# Sn3Te2S (P-3m1): locating the strain along [0001] under uniaxial stress that yields a chosen mean nearest-neighbour distance

The aim is to find the strain along [0001] under uniaxial stress that brings the mean nearest-neighbour distance of Sn3Te2S (P-3m1) to 3.072 Å, within a tolerance of 0.001 Å. The calculations are carried out with PBE in VASP. It should be recorded that runs were possible at -2, -1, 0, +1 and +2 % and at no other settings.

The initial run at −2 % returned 3.069 Å. Given that stretching a crystal usually moves its atoms apart, a value that is too low indicates on which side the next setting should lie. Accordingly, 0 % was chosen and gave 3.076 Å. A linear estimate from the last two results places the target near −1.1 %. The run at −1 %, the closest setting available, gave 3.072 Å. The result agrees with the target of 3.072 Å within the tolerance, so no further runs are needed. The search took three runs.